Searching among arsenic-doped crystals for a given maximum gap near the Fermi level

We look among 13 arsenic-doped crystals for one with a maximum gap near the Fermi level of 3.75 eV, within 0.10 eV. The candidates are calculated one after the other with HSE06, using the unnamed plane-wave code. The following table shows the change in volume per atom of the candidates, as found in earlier calculations.

| candidate | crystal structure | defect | change in volume (%) |
|---|---|---|---|
| ZnGa2S4 | P-42m | As-doped, cell of 28 atoms | 1.6 |
| ZnGa2O4 | spinel | As-doped, cell of 28 atoms | 2.4 |
| YN | rock salt | As-doped, cell of 54 atoms | 2.4 |
| BaSrCa2Sb2O | I4mm | As-doped, cell of 35 atoms | 4.2 |
| ZnCN2 | I-42d | As-doped, cell of 32 atoms | 5.1 |
| GaSb | zinc blende | As-doped, cell of 32 atoms | 1.2 |
| BeO | P4_2/mnm | As-doped, cell of 32 atoms | 7.9 |
| ZnAl2O4 | spinel | As-doped, cell of 28 atoms | 3.4 |
| Ca2SnO4 | Pbam | As-doped, cell of 28 atoms | 6.5 |
| Mg2PN3 | Cmc2_1 | As-doped, cell of 36 atoms | 6.3 |
| Mg3Nb6O11 | P-3m1 | As-doped, cell of 40 atoms | 3.5 |
| TaNO | P2_1/c | As-doped, cell of 48 atoms | 3.2 |
| Ag2HgGeTe3S | Cm | As-doped, cell of 32 atoms | −0.5 |

For arsenic-doped crystals, previous results indicate that the maximum gap near the Fermi level is mostly larger where the change in volume per atom is larger. The search makes use of this when choosing the next crystal. The first candidate is As-doped ZnGa2O4, whose maximum gap near the Fermi level comes out as 2.14 eV. That is too low, so the next candidate is a crystal with a larger change in volume per atom: As-doped ZnCN2, whose change in volume per atom is 5.1 %. It gives 3.82 eV. That matches the target, 3.75 eV, and the search ends here.